The question is at which share of Sn replaced by Sr the volume per atom of SnTe (rock salt) reaches 34.6 Å³, within 0.3 Å³. I answer it with r2SCAN calculations in VASP. The set of settings I can compute is fixed to 0, 25, 50, 75 and 100 %, and no other setting can be checked.

The first run, at 25 %, gives 33.8 Å³. Too low so far. Since a single point does not tell me the direction, I run at 75 % as well and obtain 36.6 Å³.

Drawing a straight line through the last two runs puts the target at roughly 39 %. I take 50 %, the nearest available, and get 35.3 Å³. Between 25 % and 50 % there is no further setting to try, and the target of 34.6 Å³ falls between their results. Neither is within the tolerance. Closest: 50 %, giving 35.3 Å³. Linear estimate for the target: about 38 %.